Which of 10 crystals of space group Pmma that contain germanium has a volume per atom of 12.197 Å³, within 0.600 Å³? To find out, the volume per atom is calculated with r2SCAN in the unnamed plane-wave code for one candidate at a time.

The mean atomic mass of each candidate is already known and is listed in the table below.

| candidate | mean atomic mass (u) |
|---|---|
| ZnCdGeO4 | 45 |
| Ni2CuGe2 | 65 |
| ZrHfSiGe | 93 |
| Sr6GeSnO2 | 75 |
| Pt2SiGe | 123 |
| HfTiSiGe | 82 |
| Co2CuGe2 | 65 |
| SiGe | 50 |
| GeSn | 96 |
| SrCaGe2O6 | 37 |

Earlier results for crystals of space group Pmma that contain germanium show that those with a higher mean atomic mass mostly have a larger volume per atom. We use this to guide the choice among the candidates. For SrCaGe2O6, the first candidate, the calculation yields 10.698 Å³. Too low. Following the rule of thumb, we move to a higher mean atomic mass and calculate ZnCdGeO4 (45 u), which gives 11.666 Å³. This is close enough to the target of 12.197 Å³, so this is the crystal we set out to find.